**Band gap of Li2Si2O5 (Ccc2) as a function of biaxial strain in the (001) plane**

Calculations with GLLB-SC in GPAW 26.7.0 were used to determine the biaxial strain in the (001) plane at which the band gap of Li2Si2O5 (Ccc2) reaches 9.104 eV, within 0.007 eV. Prior to these calculations, all structures were relaxed with PBEsol. No settings other than 0, +1, +2 and +3 % were considered in the calculations.

The search is started at 0 %, where 9.242 eV is obtained. The extreme setting used first gave too high a value. Consequently, only the settings on one side were left to be tried, and the run with +2 % followed, yielding 9.156 eV.

A linear estimate through the last two results gives about +3.2 %. The closest available setting, +3 %, is used next and yields 9.103 eV. This value lies within the tolerance, so the search was concluded after three runs.

For reference, all runs are collected below in the order in which they were performed.

| strain (%) | band gap (eV) |
|---|---|
| 0 | 9.242 |
| 2 | 9.156 |
| 3 | 9.103 |